### Which share of Pb replaced by Si puts the shear modulus of Mg2Pb (antifluorite) where I want it

Using PBEsol in VASP 6.6.1, I vary the share of Pb replaced by Si until the shear modulus of Mg2Pb (antifluorite) is 37.36 GPa to within 1.00 GPa. The settings open to me are 0, 25, 50, 75 and 100 %, and nothing else.

At 0 % the result is 22.01 GPa. My starting point was already at the end of the range, and the result there was too low. That leaves only one direction to go, so the next run was 50 %, which gave 31.25 GPa. The last two runs, joined by a straight line, point to about 83 %. The closest I can take is 75 %, which gives 37.79 GPa. This is within tolerance, so the search ends after three runs.